The search determines the biaxial strain in the (100) plane at which the minimum direct gap of WMoSe4 (Pmma) reaches 1.050 eV to within 0.010 eV, using LDA calculations in GPAW 26.7.0. All structures are those obtained by prior relaxation with PBE+D3(BJ). Results are available solely for 0, +1, +2 and +3 %.

A first calculation at +2 % yields 1.139 eV. The result exceeds the target, and a single run fixes no direction, so a trial at 0 % is made, giving 1.022 eV.

With the target bracketed by 0 % and +2 %, a run at +1 % yields 1.084 eV. The target of 1.050 eV lies between the results for the adjacent settings 0 % and +1 %, neither of which is within the tolerance. The search therefore ends without a match. The nearest result, 1.022 eV, belongs to 0 %, and linear interpolation places the target at about +0.5 %.